Among 10 crystals that contain tellurium, we search for one whose shear modulus is 30.5 GPa within 0.5 GPa. The candidates are calculated one by one with Stillinger-Weber, using LAMMPS 22 Jul 2025. The candidates and their mean nearest-neighbour distance, as known from earlier calculations, are these:

| candidate | mean nearest-neighbour distance (Å) |
|---|---|
| Hg3Te2Se (P3m1) | 2.7131 |
| Zn3Te2S (C222) | 2.4737 |
| Cd4TeSeS2 (Pmm2) | 2.5871 |
| Cd6Hg2Te6SeS (R3m) | 2.6788 |
| ZnCd2HgTe4 (Cm) | 2.7231 |
| Zn5CdTe5Se (P3m1) | 2.6098 |
| CdHg5Te2Se2S2 (C2) | 2.6183 |
| Zn3Hg3Te4Se2 (Cm) | 2.5751 |
| Hg4TeSe2S (Pm) | 2.6041 |
| Zn4TeSe2S (P1) | 2.4356 |

In crystals that contain tellurium, as earlier results show, the shear modulus mostly decreases as the mean nearest-neighbour distance becomes larger. This served as our guide in the search.

1. First we calculate Zn4TeSe2S and obtain 33.7 GPa.
2. The result is above the target. We therefore pick Zn3Te2S, whose mean nearest-neighbour distance is larger at 2.4737 Å, and obtain 30.4 GPa.

This crystal therefore meets the requirement, which completes the search after two runs.